Biaxial strain in the (001) plane as a handle on the strain normal to the plane of YSc3Al2N6 (C2)

Here's a search for the biaxial strain in the (001) plane at which YSc3Al2N6 (C2) has a strain normal to the plane of 0.36 % (tolerance 0.08 %). All runs are PBE, done in VASP. The calculations can only be done at -2, -1, +1 and +2 %. Any answer has to come from that set.

At +1 %, the first calculation comes out at -0.41 %. The current value is too low, and a crystal that is stretched in a plane usually gets thinner across it. That makes -2 % the sensible next step. It gave 0.82 %. From the last two runs, a linear estimate gives about -0.9 %. The next run is at -1 %, the closest setting available, and it gives 0.41 %. That sits within the tolerance of the target, so no further runs are needed. Total: three runs.

Here is the complete set of runs in the order they were made:

| strain (%) | normal strain (%) |
|---|---|
| 1 | -0.41 |
| -2 | 0.82 |
| -1 | 0.41 |